Target: a volume per atom of 17.902 Å³ for NbW3S8 (Cm), within 0.020 Å³. Setting: strain along [010] under uniaxial stress. Method: r2SCAN+D3(BJ) in VASP. Calculations are available only at -3, -2, -1 and 0 %.

A first run at 0 % yields 18.078 Å³. Because stretching a crystal usually gives it more volume, a result that is too high points to -1 %. That setting gives 17.961 Å³. Still short of the target. A run further on, at -2 %, yields 17.848 Å³. No setting meets the tolerance. The target of 17.902 Å³ lies between the results for -2 % and -1 %, two neighbouring settings. The closer one is -2 %, with 17.848 Å³. A straight line between the two results reaches the target near -1.5 %.